For Mo2N (I4_1/amd), the biaxial strain in the (001) plane is varied until the volume per atom comes to 11.94 Å³, within 0.02 Å³. The calculations use PBEsol in VASP. Runs are possible at -2, -1, 0, +1 and +2 % only.

A first calculation at 0 % yields 11.79 Å³. Because stretching a crystal usually gives it more volume, a value that is too low calls for a move toward +1 %. That run gives 11.89 Å³.

The change was in the right direction but too small. A run further on, at +2 %, yields 12.00 Å³. No setting meets the tolerance. +1 % and +2 % are neighbours and bracket the target of 11.94 Å³, but neither result is close enough. The closest is +1 %, with 11.89 Å³. Linear interpolation between the two reaches 11.94 Å³ at about +1.5 %.